## Target strain normal to the plane for LaCuSO (P4/nmm): a search over the biaxial strain in the (001) plane

The aim here is to find the biaxial strain in the (001) plane that gives LaCuSO (P4/nmm) a strain normal to the plane of 0.7 % within 0.2 %. All calculations were done with PET-OMAD-S in UPET 0.3.1. Only -2, -1, +1 and +2 % can be used as settings.

The first run, at -2 %, gives 2.0 %. The value so far is too high. Since a crystal that is stretched in a plane usually gets thinner across it, I moved to -1 %, which gave 0.8 %. That is close enough to the target of 0.7 %, and no further runs were needed.